At what pressure does the mean nearest-neighbour distance of AuSbO2 (R-3m) reach 2.085 Å, within 0.004 Å? Calculations with MACE-MPA-0 in MACE were used to find out. Bear in mind that we can only look at 0, 2.5, 5 and 10 GPa, since those are the settings for which runs can be done here.

The search begins at 5 GPa, which gives 2.099 Å. The value so far is too high. Since pressure usually brings the atoms closer together, the next setting to try is 10 GPa, which gives 2.077 Å. Here the available settings are simply too coarse. The target of 2.085 Å falls between neighbouring settings 5 GPa and 10 GPa, and neither result is within the tolerance. Interpolating in a straight line gives about 8.2 GPa. The closest actual result is 2.077 Å, for 10 GPa.